The question is which of 11 crystals of space group R3m has a maximum zone-centre phonon frequency without LO shift of 567.9 cm⁻¹, within 20.0 cm⁻¹. We calculate the maximum zone-centre phonon frequency without LO shift with WC in SIESTA 5.4.2, one candidate at a time. For each candidate we already know the mean atomic mass, as shown below.

```
candidate    mean atomic mass (u)
GaInSb2                    107.02
GePb2C                     124.76
CuSbSeO                     70.07
SnPbSeS                    109.24
In2SbAs                    106.58
SnTe                       123.16
GaInP2                      61.62
ZnAlSbSe                    73.27
GaInN2                      53.14
Zn3Be2Se2S3                 46.83
ZnCdTe2                    108.25
```

For crystals of space group R3m, previous results suggest that the mean atomic mass and the maximum zone-centre phonon frequency without LO shift tend to move in opposite directions: a higher mean atomic mass mostly means a lower maximum zone-centre phonon frequency without LO shift. The search makes use of this.

We started with In2SbAs, which gives 210.4 cm⁻¹. The result is below the target, which points to a crystal with a lower mean atomic mass. Next is Zn3Be2Se2S3 (46.83 u), giving 581.3 cm⁻¹. This crystal is the one we were looking for, so the search stops here.